For ZrHfC2O8 (I-4m2), the goal is a band gap of 4.288 eV, with a tolerance of 0.006 eV. The setting to vary is the pressure, and each run is a PBEsol calculation in VASP 6.6.1. The available runs cover 0, 1.5, 3 and 6 GPa and nothing in between.

We start at 6 GPa and obtain 4.387 eV.

An extreme setting was tried first, and the result was too high. The settings on the far side of it do not exist, so the search turns to 1.5 GPa. This run gives 4.304 eV.

A straight line through the last two runs reaches the target at about 0.6 GPa. The nearest available setting is 0 GPa, which gives 4.275 eV.

Between 0 GPa and 1.5 GPa, neighbours among the available settings, the results bracket the target of 4.288 eV without either landing inside the tolerance. 0 GPa comes closest, at 4.275 eV. Linear interpolation places the target at about 0.7 GPa.